A target density of 3.930 g/cm³ for Cs3I2Br (I4/mmm), within 0.008 g/cm³, is approached by varying the biaxial strain in the (001) plane, with each run computed using PBEsol in VASP 6.6.1. Calculations were restricted to -2.25, -1.5, -0.75 and 0 %.

At 0 %, a value of 3.828 g/cm³ is obtained. The value obtained so far was too low. Since stretching a crystal usually lowers its density, the search was moved to -0.75 %, where 3.880 g/cm³ was obtained. A linear estimate from the last two runs places the target near -1.47 %, so the closest available setting, -1.5 %, is used next and yields 3.933 g/cm³. With this value, the target of 3.930 g/cm³ is reached within the tolerance after three runs, and the search was stopped.

Every run is reported in the table below in the order in which it was made.

| strain (%) | density (g/cm³) |
|---|---|
| 0 | 3.828 |
| -0.75 | 3.880 |
| -1.5 | 3.933 |